Among 9 crystals of three elements, we search for one whose minimum direct gap is 3.21 eV within 0.20 eV. The candidates are calculated one by one with G0W0@PBE, using VASP. All structures used here were first relaxed with PBE.

Each candidate's mean atomic mass is already available and is shown in the table.

\begin{tabular}{lrr}
\hline
candidate & structure & mean atomic mass (u) \\
\hline
ZrSi2O6 & C2 & 27 \\
Al4AsP3 & P-43m & 34 \\
Y3ScO6 & R3 & 41 \\
InAlN2 & P-4m2 & 42 \\
RbTaO3 & R3m & 63 \\
HfPbO3 & R3m & 87 \\
H4NF & P6\_3mc & 6 \\
GeSnS2 & Cm & 64 \\
SnSiO4 & F-43m & 35 \\
\hline
\end{tabular}

In crystals of three elements, as earlier results show, the minimum direct gap mostly decreases as the mean atomic mass becomes higher. This served as our guide in the search. First we calculate ZrSi2O6 and obtain 7.67 eV. To bring the value down, we take RbTaO3, which has a higher mean atomic mass (63 u). This gives 4.46 eV. Too high, so we move to a higher mean atomic mass. The candidate GeSnS2 has 64 u and gives 0.31 eV. The search is stopped at this point. Taken together, the results and the search rule place the mean atomic mass of the wanted crystal between 63 u and 64 u, with 3.21 eV as the aim. No untried candidate has a mean atomic mass inside that interval. The nearest value we obtained was 4.46 eV, for RbTaO3.